## Selecting from crystals of space group Fm-3m by band gap

Which of 10 crystals of space group Fm-3m reaches a band gap of 3.1 eV, within 0.1 eV? Each candidate is calculated in turn with r2SCAN in GPAW. All structures used here had previously been relaxed with PBEsol. The table gives the known mean atomic mass of each candidate.

```
candidate,mean atomic mass (u)
Cs2InAgCl6,70.1
Ba2TaRuO6,65.3
BaSrTi2O6,41.7
Cs3Rb,121.0
Cs2ScAgF6,53.3
K2PtCl6,54.0
NaSr2ClO6,33.0
K2TaPO6,38.6
Cs2MnH6,36.3
Co7Ni,58.9
```

Among crystals of space group Fm-3m, a higher mean atomic mass has mostly come with a smaller band gap in earlier results, which guides the selection. For Ba2TaRuO6, the first candidate, the band gap comes out as 0.0 eV. The result is too low, which points to a lower mean atomic mass. The next candidate is therefore Cs2MnH6, with a mean atomic mass of 36.3 u, and it gives 3.5 eV. Drawn through the last two results, a straight line meets the target at a mean atomic mass of about 39.6 u. Nearest among those left is K2TaPO6, at 38.6 u. It yields 3.3 eV. Since the result lies above the target, the next candidate should have a higher mean atomic mass. The choice is BaSrTi2O6 (41.7 u), giving 2.2 eV. The search ends here. Its guiding rule and the values found so far require a mean atomic mass between 38.6 u and 41.7 u, a range that none of the untried candidates occupies. The closest value, 3.3 eV, was found for K2TaPO6.